The search covers 12 crystals of three elements. Target: a maximum zone-centre phonon frequency without LO shift of 245 cm⁻¹, within 30 cm⁻¹. Each candidate is calculated in turn, with PBEsol in Quantum ESPRESSO 7.5. Earlier calculations supply the mean nearest-neighbour distance for each candidate. The table below gives them.

| candidate | mean nearest-neighbour distance (Å) |
|---|---|
| Cs2BrCl (P4/mmm) | 3.5998 |
| Li2TiO3 (Immm) | 1.9711 |
| NaNO2 (Imm2) | 1.5619 |
| Li3BiO4 (I-42m) | 1.9696 |
| CaTeO4 (I4_1/a) | 1.9435 |
| Al2AsP (Pmn2_1) | 2.3885 |
| K2NaCl3 (P-3m1) | 2.9794 |
| VWSi4 (P4/mmm) | 2.5391 |
| MgNiSb (half-Heusler) | 2.6026 |
| AlPSe4 (I-4) | 2.2577 |
| Zn2SiO4 (I-42d) | 1.7347 |
| Mg5ZnSe6 (Cmmm) | 2.6897 |

For crystals of three elements, mean nearest-neighbour distance and maximum zone-centre phonon frequency without LO shift tend to move in opposite directions. Earlier results show a larger mean nearest-neighbour distance mostly paired with a lower maximum zone-centre phonon frequency without LO shift. This steers the choice.

1. The search starts with Zn2SiO4. The result is 911 cm⁻¹.
2. The result is too high. Next is Mg5ZnSe6, with a larger mean nearest-neighbour distance (2.6897 Å). It gives 229 cm⁻¹.

This is the crystal sought. The search ends.